## Screening nitrogen-doped crystals that contain oxygen by gap between filled and empty levels

The search covers 8 nitrogen-doped crystals that contain oxygen. Target: a gap between filled and empty levels of 0.80 eV, within 0.03 eV. Each candidate is calculated in turn, with PBE in SIESTA 5.4.2.

Each candidate has a change in volume per atom from earlier calculations. These are listed below.

```
candidate  crystal structure                     defect  change in volume (%)
NaInRe2O8                I-4  N-doped, cell of 24 atoms                  −8.6
InGaZnO4                 R3m  N-doped, cell of 28 atoms                   0.3
Ca4P2O                I4/mmm  N-doped, cell of 35 atoms                   0.6
PbO2                P4_2/mnm  N-doped, cell of 24 atoms                   1.0
SiO2                      C2  N-doped, cell of 24 atoms                   1.7
CdHClO                P6_3mc  N-doped, cell of 32 atoms                   0.4
SiBi12O20                I23  N-doped, cell of 33 atoms                   1.2
ScInSi2O7                 C2  N-doped, cell of 33 atoms                   0.7
```

Earlier results cover nitrogen-doped crystals that contain oxygen. In these, the gap between filled and empty levels is mostly larger where the change in volume per atom is larger. The search uses this as a guide. N-doped Ca4P2O is calculated first. It gives 0.00 eV. The value lies below the target. A candidate with a larger change in volume per atom is needed. N-doped SiO2, at 1.7 %, gives 0.78 eV. This crystal meets the target of 0.80 eV. The search stops.